The bulk modulus of crystals that contain cadmium and the choice of a candidate

This search covers 12 crystals that contain cadmium. The target is a bulk modulus of 182.26 GPa, within 6.00 GPa, calculated with SevenNet-l3i5 in SevenNet 0.13.0 for one candidate at a time. For each candidate, previous calculations provide the formation energy, as shown below.

\begin{tabular}{lrr}
\hline
candidate & structure & formation energy (eV/atom) \\
\hline
Ga2Cd4O7 & P6\_3/mmc & -1.220 \\
Cd4TeSeS2 & P3m1 & -0.567 \\
Mg3CdCu2Te6 & Pm & -0.482 \\
Ta2CdO6 & P4\_2/mnm & -2.463 \\
Zn2CdSnO4 & C2/m & -1.052 \\
ZnAl4CdO8 & F-43m & -2.520 \\
Zn2Cd5O7 & C2/m & -1.066 \\
ZnCd3F8 & Cmmm & -2.255 \\
ZnCd2Hg3Te3Se3 & Cm & -0.353 \\
MgZnCd2O4 & P3m1 & -1.472 \\
ZnCd3Te2SeS & Pm & -0.534 \\
Zn4CdCuO6 & Cm & -1.147 \\
\hline
\end{tabular}

For crystals that contain cadmium, previous results indicate that the bulk modulus is mostly lower where the formation energy is higher. Candidates are chosen accordingly. The calculation for ZnCd3Te2SeS, the first candidate, gives a bulk modulus of 42.80 GPa. Since the result is too low, ZnAl4CdO8 is chosen next for its lower formation energy of -2.520 eV/atom. The result is 183.22 GPa. This crystal is the one sought, and the search ends here.